The task is to locate the biaxial strain in the (10-10) plane for which the mean nearest-neighbour distance of GaInO3 (R3c) equals 1.9996 Å, with a tolerance of 0.0005 Å. All runs use MACE-MPA-0 in MACE. Runs can be carried out at -1, 0, +1 and +2 %, and at no other settings.

The first run, at -1 %, gives 1.9889 Å.

As the result is too low and stretching a crystal usually moves its atoms apart, the search moves to +1 %. That run gives 1.9995 Å. Since the target of 1.9996 Å is met within the tolerance, the search stops here.